BaZrO3 (cubic perovskite): setting the maximum zone-centre phonon frequency without LO shift by changing the biaxial strain in the (111) plane

At which biaxial strain in the (111) plane does the maximum zone-centre phonon frequency without LO shift of BaZrO3 (cubic perovskite) reach 521 cm⁻¹, within 3 cm⁻¹? Calculations with PBE in VASP 6.6.1 answer this. Only the values -2, -1, 0, +1 and +2 % can be sampled in the calculations.

The starting point is 0 %. It gives 476 cm⁻¹. The result is below the target. A single run cannot show the direction, so the next run is at +1 %. It gives 464 cm⁻¹. The value moved away from the target. The next run goes the other way, to -1 %. It gives 499 cm⁻¹. From a straight line through the last two points, the target lies at about -2.3 %. The run at -2 % gives 521 cm⁻¹. The value is within the tolerance. No further runs are needed. The search took four runs.